### Picking out one of the films with (100) faces by its ionisation energy

Among 8 films with (100) faces, I looked for one with an ionisation energy of 6.466 eV (within 0.100 eV), calculating the candidates one after another with HSE06@PBE in GPAW 26.7.0. These calculations start from structures that had already been relaxed with r2SCAN.

From earlier calculations, the band gap of each candidate is already known:

```
candidate       crystal structure             film  band gap (eV)
Si3Ge(100)                 Pmn2_1  5.9 Å, H-capped           2.85
ZrO2(100)                P4_2/nmc            9.0 Å           4.85
Zn2CdSeS2(100)              I-4m2            9.9 Å           2.71
SiO2(100)                  rutile            6.3 Å           6.70
AlInP2(100)                 P-4m2           18.0 Å           1.76
Sr4MgZnN4(100)               Cmmm            5.4 Å           1.15
NaMgSb(100)                P4/nmm           11.5 Å           1.43
CsAuBr3(100)               I4/mmm            7.6 Å           2.22
```

Among films with (100) faces, earlier results indicate that a larger band gap usually goes with a higher ionisation energy. That trend is used to guide the search.

1. SiO2(100) was calculated first and gives an ionisation energy of 10.082 eV.
2. Being too high, this calls for a candidate with a band gap that is smaller. Zn2CdSeS2(100), at 2.71 eV, gives 6.474 eV.

The calculation for Zn2CdSeS2(100) gives 6.474 eV, which satisfies the target, and the search ends after two runs.